Using vdW-DF-cx in SIESTA, we calculate the band gap of 13 crystals of space group R3m one by one until one reaches 0.282 eV within 0.050 eV.

For every candidate, we know the mean atomic mass in advance, as the table shows.

```
candidate,mean atomic mass (u)
TiPbSb2,124.6
In4SbAs2P,95.2
ZnHgTeSe,118.1
Al4SiPb,57.2
Mg2Zn3Te4Se,83.4
Mg4SiPb,55.4
GeTe,100.1
YScIn2N4,52.4
Mg2Cd3Te4Se,97.5
Al5As4P,46.6
AgInTe2,119.5
Al2AsP,40.0
ZnCdSe2,83.9
```

Earlier results for crystals of space group R3m show that those with a higher mean atomic mass mostly have a smaller band gap. This guides the choice of candidates.

The search starts with Al5As4P and yields 1.433 eV. The result exceeds the target. We therefore pick GeTe, whose mean atomic mass is higher at 100.1 u, and obtain 0.567 eV. A linear estimate from the last two results suggests a mean atomic mass of about 117.7 u. Among those left, ZnHgTeSe is nearest, at 118.1 u. Its result is 0.000 eV. The search rule, applied to the results so far, puts the mean atomic mass of the wanted crystal between 100.1 u and 118.1 u. No remaining candidate has a mean atomic mass in that window, so the screening stops here. The nearest value comes from ZnHgTeSe, with 0.000 eV.